Reaching a target volume per atom for Ga3InSe2S2 (P3m1) by varying the pressure

We look for the pressure that brings the volume per atom of Ga3InSe2S2 (P3m1) to 22.437 Å³, with a tolerance of 0.100 Å³. The calculations use PET-OMat-S+D3(BJ) as implemented in UPET 0.3.1. We can run calculations at 0, 1.5, 3 and 6 GPa, and at no other settings.

The first run, at 0 GPa, gives 24.187 Å³. It is well established that pressure lowers the volume per atom. With the current value too high, the sensible next choice is 1.5 GPa, and it yields 23.202 Å³. A straight line through the last two runs reaches the target at about 2.7 GPa. The nearest available setting is 3 GPa, which gives 22.466 Å³. The result falls within the tolerance, which completes the search in three runs.

The runs discussed so far are gathered below, listed in the sequence in which they were done.

```
pressure (GPa)	volume per atom (Å³)
0	24.187
1.5	23.202
3	22.466
```